# Finding the biaxial strain in the (001) plane that gives BaScInSi2 (Cmmm) a chosen density

For BaScInSi2 (Cmmm), we searched for the biaxial strain in the (001) plane at which the density equals 4.726 g/cm³ to within 0.007 g/cm³, using PBE as implemented in GPAW. Runs could be performed only at -2.4, -1.2, 0, +1.2 and +2.4 %.

The search begins at 0 %, with a result of 4.679 g/cm³. Our value is too low. We know that stretching a crystal usually lowers its density, so the next setting to try is -2.4 %, and it yields 4.760 g/cm³.

Fitting a straight line to the last two points gives an estimate of about -1.4 %. The next run is at the nearest available setting, -1.2 %, and gives 4.725 g/cm³. That result lies within the tolerance, so the search stops after three runs.